The target is a minimum optical phonon frequency of 261.76 cm⁻¹, within 9.00 cm⁻¹. The candidates are 13 crystals of space group P3m1. Each run uses PBEsol in Quantum ESPRESSO on one candidate.

The table shows the volume per atom for each candidate. These values were obtained in earlier calculations.

```
candidate   volume per atom (Å³)
Al2GaInN4                   11.9
TaNbC                       13.7
Zn3Te2S                     24.9
Al2GaN3                     10.8
SiC5                         7.2
SrGaSnH                     21.2
YInO3                       12.8
ZrNbSi                      18.8
Mg2Zn2Se3S                  23.3
MgCdNF                      15.3
Ca2SbI                      37.6
B2PN                         8.7
GaIn2P3                     23.6
```

Within crystals of space group P3m1, the minimum optical phonon frequency is mostly lower where the volume per atom is larger. This rule from earlier results directs the search. The first candidate is SrGaSnH. Its minimum optical phonon frequency comes out as 107.00 cm⁻¹. Too low a value calls for a smaller volume per atom. The next candidate is SiC5, at 7.2 Å³. The result is 279.37 cm⁻¹. The straight line through the last two results points to a volume per atom of about 8.6 Å³. The next candidate is B2PN, at 8.7 Å³. Its value is 265.98 cm⁻¹. This is within the tolerance. This crystal is the one sought.